Searching crystals of space group Pmn2_1 that contain oxygen for a target band gap

This search goes through 9 crystals of space group Pmn2_1 that contain oxygen looking for a band gap of 3.38 eV within 0.10 eV. The band gap of each candidate comes from a separate PBE calculation in Quantum ESPRESSO. The structures used here were relaxed beforehand with PBEsol. We already have the mean atomic mass of all candidates. Here it is:

| candidate | mean atomic mass (u) |
|---|---|
| HfTiO4 | 48.39 |
| TaBiO4 | 75.65 |
| HfGeO4 | 52.52 |
| La2SeSO | 80.97 |
| HfSiO4 | 45.10 |
| HfSnO4 | 60.20 |
| ZrTiO4 | 33.85 |
| NbSO | 46.99 |
| TaSO | 76.34 |

The search draws on a trend seen in earlier results for crystals of space group Pmn2_1 that contain oxygen: a higher mean atomic mass mostly comes with a smaller band gap. The first candidate is NbSO, and its band gap comes out at 0.00 eV. The result is below the target. Next is ZrTiO4, whose mean atomic mass is lower at 33.85 u, and it comes out at 3.39 eV. This crystal meets the target within the tolerance. The search took two runs in total.